Calculations at the PBE level in VASP 6.6.1 are used here to find at which pressure the maximum zone-centre phonon frequency without LO shift of MgSnN2 (R3m) equals 667 cm⁻¹, within 2 cm⁻¹. At present, the calculations can be carried out at 0, 2.5, 5, 7.5 and 10 GPa only.

Starting at 7.5 GPa, the calculation gives 676 cm⁻¹. As the value is above the target and the direction is not yet known, a run at 5 GPa follows. The result is 666 cm⁻¹. With this result inside the tolerance, no further runs are needed.